This search looks for the strain along [010] under uniaxial stress at which the volume per atom of Ga2In3N5 (Cm) comes to 13.72 Å³, within 0.01 Å³. Each run uses PBEsol in VASP. Only the values -0.75, 0, +0.75 and +1.5 % can be sampled in the calculations.

At +0.75 %, the first run gives 13.77 Å³.

The value so far is too high. We know that stretching a crystal usually gives it more volume. The next run therefore used -0.75 %. It gave 13.68 Å³.

A straight line through the last two runs reaches the target at about -0.08 %. The nearest available setting is 0 %, which gives 13.72 Å³.

This result lies close enough to the target of 13.72 Å³. The search stops after three runs.

The table below lists all runs in the order in which they were made.

| strain (%) | volume per atom (Å³) |
|---|---|
| 0.75 | 13.77 |
| -0.75 | 13.68 |
| 0 | 13.72 |